# Locating the biaxial strain in the (001) plane at which Ti4Cu3Ag (Amm2) attains a given mean nearest-neighbour distance

Using PBEsol in VASP, we determined the biaxial strain in the (001) plane required for the mean nearest-neighbour distance of Ti4Cu3Ag (Amm2) to equal 2.594 Å within 0.001 Å. Runs are available at -1, 0, +1 and +2 % and at no other settings.

The first calculation, at +2 %, gave 2.615 Å. The next setting, 0 %, was selected on physical grounds: the value so far was too high, and stretching a crystal usually moves its atoms apart. This run gave 2.594 Å. With this value inside the tolerance, the search was concluded.